At what strain along [110] under uniaxial stress does BP (zinc blende) attain a volume per atom of 11.59 Å³, to within 0.02 Å³? Calculations with r2SCAN in the unnamed code are used to answer this. Within this study, a crystal can be evaluated at -2, -1, 0, +1 and +2 % only.

A first calculation is made at 0 % and returns 11.67 Å³. The result up to this point is too high. Given that stretching a crystal usually gives it more volume, the setting -2 % is examined next. It gives 11.49 Å³.

Drawing a straight line through the two most recent points, one expects the target at roughly -0.9 %. The run at -1 %, the nearest available setting, gives 11.58 Å³. This is within the tolerance around the target, and no further runs are needed. The search required three runs in total.